Task: find which of 10 crystals that contain germanium has a band gap of 2.656 eV, within 0.200 eV. Band gap is calculated one candidate at a time with rSCAN in VASP 6.6.1. Before the calculations, each structure was relaxed with r2SCAN.

Known mean atomic mass for all candidates is listed below.

| candidate | mean atomic mass (u) |
|---|---|
| ScGaSiGeO7 (P1) | 29.8 |
| Si3Ge2SnC2 (Pmm2) | 46.5 |
| Ni7Si2Ge2 (P3m1) | 55.7 |
| CaSiGe (R3m) | 46.9 |
| NiRu5Si3Ge3 (Imm2) | 72.2 |
| SiGeO4 (C222_1) | 27.5 |
| GeC (wurtzite) | 42.3 |
| Si6GeC (Cm) | 31.6 |
| SiGe5N8 (R-3m) | 35.9 |
| Si5GeSn2 (Cmm2) | 56.3 |

In earlier results for crystals that contain germanium, the mean atomic mass and the band gap mostly move in opposite directions. A candidate with a higher mean atomic mass is therefore expected to have a smaller band gap.

First run: Si5GeSn2, giving 0.387 eV. To raise the value, SiGe5N8 (mean atomic mass 35.9 u, so lower) is tried: 2.689 eV. This is close enough to 2.656 eV. The crystal sought has been found after two runs.